Here the question is which of 8 crystals of space group R3m that contain carbon gives an elastic constant C11 of 106.78 GPa. A deviation of 9.00 GPa is allowed. The elastic constant C11 is calculated candidate by candidate, using SevenNet-0 in SevenNet.

Each candidate's volume per atom comes from an earlier calculation. The table gathers these values.

```
candidate   volume per atom (Å³)
HfMoCN                    11.035
Si8Ge5C                   19.965
ZrHfAl4C5                 12.049
Sc2Al2GeC2                16.292
Si7GeC8                   10.707
Si6GeSnC6                 12.536
Si3GeSnC3                 14.088
TiMoCN                    10.014
```

Earlier results cover crystals of space group R3m that contain carbon. In them, the elastic constant C11 is mostly lower where the volume per atom is larger. This helps decide which candidate to try.

The first calculation is for Si3GeSnC3. It gives an elastic constant C11 of 216.48 GPa. The result is above the target. A crystal with a larger volume per atom is needed. Sc2Al2GeC2 has a volume per atom of 16.292 Å³, and it gives 117.67 GPa. This lies above the target. A larger volume per atom should help. Si8Ge5C is taken next, with a volume per atom of 19.965 Å³. The result is 109.72 GPa. The search ends here. This crystal is the one sought.